At which share of Sr replaced by Ca does the mean nearest-neighbour distance of BaSrO2 (P-6m2) come to 2.544 Å, within 0.005 Å? We answered this with PBEsol calculations in VASP. Only 0, 33.3, 66.7 and 100 % are available as settings for the runs.

The first run, at 0 %, gives 2.613 Å.

The first run, at one end of the range of settings, gave a value above the target. All remaining settings lay on one side of it. We therefore ran 33.3 % next, which gave 2.543 Å.

The search stops here, since the result matches 2.544 Å within the tolerance.